# Matching a target density among crystals of space group P2/m that contain selenium

This brief searches 9 crystals of space group P2/m that contain selenium for one whose density is 5.640 g/cm³, to within 0.090 g/cm³. Each candidate is calculated in turn with rev-vdW-DF2, using VASP. The candidates and their known values of the mean atomic mass are given below.

\begin{tabular}{lr}
\hline
candidate & mean atomic mass (u) \\
\hline
NbCrSe4 & 77 \\
PtMoSe4 & 101 \\
TiPtSe4 & 93 \\
PdWSe2S2 & 85 \\
MoSnSe4 & 88 \\
HfPtSe4 & 115 \\
ZrVSe4 & 76 \\
TaWSe4 & 113 \\
ZrPtSe4 & 100 \\
\hline
\end{tabular}

The choice here is guided by earlier results for crystals of space group P2/m that contain selenium: a higher mean atomic mass mostly comes with a higher density.

For MoSnSe4, the first candidate, the calculated density is 6.254 g/cm³.

Too high. A lower mean atomic mass should help, so NbCrSe4 (77 u) comes next and yields 6.043 g/cm³.

The result lies above the target. The next candidate therefore has a lower mean atomic mass: ZrVSe4, at 76 u, which gives 5.702 g/cm³.

This crystal is the one that was looked for, and the search ends here.